In-plane stress of Si2GeC (Cm) as a function of biaxial strain in the (001) plane

The in-plane stress of Si2GeC (Cm) depends on the biaxial strain in the (001) plane. The setting at which it reaches 2.49 GPa, within 0.30 GPa, is located here by calculations with PBEsol in VASP 6.6.1. It should be understood that results can be obtained solely at -1.5, -0.75, +0.75 and +1.5 %.

The first run, at +1.5 %, gives 3.15 GPa.
The next run uses −0.75 % and gives −1.57 GPa. This setting was chosen because the value so far was too high, and more stretching needs more tensile stress.
As −0.75 % and +1.5 % give results on opposite sides of the target, the next run is placed between them, at +0.75 %. Its result is 1.55 GPa.
Between the adjacent settings +0.75 % and +1.5 % the result passes the target of 2.49 GPa, yet neither falls within the tolerance. Interpolating linearly gives about +1.19 % as the point where the target would be reached. Of the two, +1.5 % comes closest, at 3.15 GPa.